The task is to find which of 15 crystals of space group P2/c that contain oxygen has a volume per atom of 11.271 Å³, to within 0.100 Å³. The volume per atom is calculated for one candidate at a time with PBE in the unnamed plane-wave code. For guidance, the mean atomic mass of each candidate, already known, is tabulated below.

| candidate | mean atomic mass (u) |
|---|---|
| ZrGeO4 | 38 |
| MnMoO4 | 36 |
| ZrTiO4 | 34 |
| ZrSiO4 | 31 |
| HfSnO4 | 60 |
| YTaO4 | 56 |
| ScTaO4 | 48 |
| GdTaO4 | 67 |
| ScNbO4 | 34 |
| ZrHfO4 | 56 |
| MgWO4 | 45 |
| ZnSnO3 | 46 |
| DyTaO4 | 68 |
| LuTaO4 | 70 |
| TaInO4 | 60 |

Past results for crystals of space group P2/c that contain oxygen suggest that a higher mean atomic mass mostly means a larger volume per atom, and this is used to guide the search. The first candidate is GdTaO4, with a volume per atom of 12.938 Å³. The value exceeds the target. We therefore moved to MgWO4, whose mean atomic mass is lower at 45 u, and obtained 11.294 Å³. That matches the target of 11.271 Å³, so this is the crystal being looked for.